The task: find the biaxial strain in the (001) plane that gives FeS2 (Pnnm) an in-plane stress of -7.6 GPa, within 0.7 GPa. We use PBE in VASP. Only the settings -2, -1, +1 and +2 % are available for a run, and the search stays within them.

At +2 %, the first calculation yields 6.2 GPa.
So far the value is too high. We know that more stretching needs more tensile stress. This points to -1 % as the next setting, and it yields -3.6 GPa.
A linear estimate gives about -2.2 %. Since -2 % is the nearest available setting, we run it and get -7.5 GPa.
With this value inside the tolerance, no further run is needed.